At which pressure does the lattice parameter c of In2Ag (R3m) reach 21.0387 Å, within 0.0030 Å? Calculations with PBE in VASP 6.6.1 answer this. Only the settings 0, 0.5, 1, 1.5 and 2 GPa are available for runs.

First, a run at 0 GPa. It gives 21.0432 Å. The current result is too high. Because pressure usually shortens the lattice parameters, the search turned to 0.5 GPa, which gave 21.0305 Å. Between the neighbouring settings 0 GPa and 0.5 GPa, the result passes the target of 21.0387 Å. Neither result is within the tolerance. The closest value is 21.0432 Å, from 0 GPa. A straight line between the two points meets the target at about 0.18 GPa.